Calculations with PET-OMat-S, performed in UPET 0.3.1, are used to find the biaxial strain in the (0001) plane that brings the volume per atom of GaInO3 (R32) to 11.498 Å³ within 0.030 Å³. Only the settings -2.4, -1.2, 0, +1.2 and +2.4 % could be sampled in the runs.

The first calculation, at 0 %, gives 11.645 Å³. Because stretching a crystal usually gives it more volume, and the current value is too high, the search was moved to −1.2 %. There, 11.498 Å³ was obtained. The target value, 11.498 Å³, is thus reached within the tolerance, and the search was stopped.